Here the question is which of 12 crystals that contain oxygen reaches a band gap of 5.36 eV, give or take 0.10 eV. The band gap is computed for one candidate at a time, with LDA in the unnamed plane-wave code. The atomic positions and cell shapes had already been relaxed with PBEsol, not with the method used for these calculations.

The mean atomic mass of each candidate is already known and is listed below.

```
candidate  structure  mean atomic mass (u)
Sr2RuSnO6     P4/mmm                 49.10
Ba3BPO3     P6_3/mmc                 62.72
VRuBi2O6      P4/mmm                 66.60
SrTiO3          Amm2                 36.70
SiO2        P4_12_12                 20.03
GeO2            Pbcn                 34.88
Li2TaNbO6         R3                 38.37
AlRuBi2O6     P4/mmm                 64.20
NbV3O8          C2/m                 31.14
Sr3V2O8         R-3m                 37.90
Sr2RuPbO6     P4/mmm                 57.95
MgZnO2          R-3m                 30.42
```

For crystals that contain oxygen, earlier results suggest that the band gap is mostly smaller where the mean atomic mass is higher. We use this as a guide.

We start with NbV3O8, which gives 0.00 eV. Because the last result is too low, the next choice is SiO2, a crystal with a lower mean atomic mass (20.03 u). It gives 5.36 eV. That is within the tolerance, so the search ends with this crystal.